Among 14 crystals of space group R3m that contain nitrogen, we search for one whose elastic constant C11 is 204.14 GPa within 10.00 GPa. The candidates are calculated one by one with MACE-MPA-0, using MACE.

Earlier calculations provide the formation energy of every candidate, as summarized in the following table.

```
candidate,formation energy (eV/atom)
GaInSbN,0.09
Ga3In2N5,-0.22
Y2ScAlN4,-1.52
InBSbN,0.10
AlIn4N5,-0.18
AlGaIn5N7,-0.17
Sc2Hf3C4N,-1.03
Al4SbAs2N,-0.31
TaWCN,-0.47
Ga8As4P3N,-0.30
Ga2In3AsN4,-0.03
InBAsN,-0.05
Al3GaInN5,-0.91
ZrVSiN,-0.77
```

In crystals of space group R3m that contain nitrogen, as earlier results show, the elastic constant C11 mostly decreases as the formation energy becomes higher. This served as our guide in the search. Our first candidate, GaInSbN, gives an elastic constant C11 of 79.56 GPa. The last result falls short, so we go to TaWCN, where the formation energy is lower (−0.47 eV/atom). The calculation gives 300.07 GPa. A straight-line estimate through the latest two results gives a formation energy of about −0.23 eV/atom. Of the candidates not yet calculated, Ga3In2N5 lies nearest, at −0.22 eV/atom, and yields 224.41 GPa. The next candidate is chosen with a straight line through the last two results, which meets the target at a formation energy of about −0.15 eV/atom. This is closest to AlGaIn5N7 (−0.17 eV/atom), which gives 204.98 GPa. This crystal therefore meets the requirement, which completes the search after four runs.